Target: density of Ni2SiGe (P2_1) at 7.545 g/cm³ ± 0.008 g/cm³. Variable: biaxial strain in the (001) plane. Method MACE-MPA-0, program MACE 0.3.16. Runs are available only at -2.4, -1.2, 0, +1.2 and +2.4 %.

The first calculation, at 0 %, gives 7.483 g/cm³.

Value so far is too low. Since stretching a crystal usually lowers its density, the next setting is -2.4 %, which gives 7.550 g/cm³.

This is within the tolerance around the target of 7.545 g/cm³, so the search ends here after two runs.

Interpolation between the bracketing runs gives about -2.22 % for 7.545 g/cm³.